Task: among 16 crystals of four elements, find one with a longitudinal speed of sound of 6.020 km/s, within 0.100 km/s. Method: PET-OMat-S. Program: UPET 0.3.1. One candidate per run. Table: volume per atom for each candidate, from earlier calculations.

\begin{tabular}{lrr}
\hline
candidate & structure & volume per atom (Å³) \\
\hline
Zr2MnMoB8 & Pmmm & 9.27 \\
AlRu2BiO6 & R3 & 11.62 \\
Sc4Au4Ge3Sn & P-43m & 21.29 \\
Ti6NbCu4Mo & Pmmm & 15.33 \\
Zr2TiNiSi4 & Pm & 15.62 \\
MgCu2SnTe4 & I-4 & 30.68 \\
AlGa2SbAs2 & Imm2 & 25.81 \\
TiZnIn2N4 & P-6m2 & 13.64 \\
BaSrRu2O6 & Fm-3m & 12.92 \\
AlGa6Sb4As3 & R3m & 27.39 \\
HfMoSi2C4 & P3m1 & 12.47 \\
TaNbSiC & R3m & 14.27 \\
CdCu2PbTe4 & I-42m & 31.88 \\
ZrNb2Mo3N6 & P3m1 & 10.87 \\
Al3Ga2Sb3As2 & R3m & 27.53 \\
LiGd2ZnIn2 & P-6m2 & 23.92 \\
\hline
\end{tabular}

Among crystals of four elements, a larger volume per atom mostly goes with a lower longitudinal speed of sound, according to earlier results. We use this to choose the next candidate. The first candidate, TiZnIn2N4, gives 5.740 km/s. The last result is too low, so the search moves to a smaller volume per atom. HfMoSi2C4 (12.47 Å³) gives 6.440 km/s. The result is too high. Next is a crystal with a larger volume per atom: BaSrRu2O6, with 12.92 Å³. It gives 6.006 km/s. The result is within the tolerance. This crystal is the answer. The search took three runs.